# Which biaxial strain in the (0001) plane brings the density of Si7Ge (R3m) to a set value?

We look for the biaxial strain in the (0001) plane that brings the density of Si7Ge (R3m) to 2.70 g/cm³, with a tolerance of 0.01 g/cm³. Each run uses LDA in VASP. Only the settings -2, -1, 0, +1 and +2 % are available for runs.

A first calculation at 0 % gives 2.78 g/cm³. So far the result is too high. We know that stretching a crystal usually lowers its density. This tells us which side to search, and the next run uses +2 %, which gives 2.70 g/cm³. With this result the search is complete.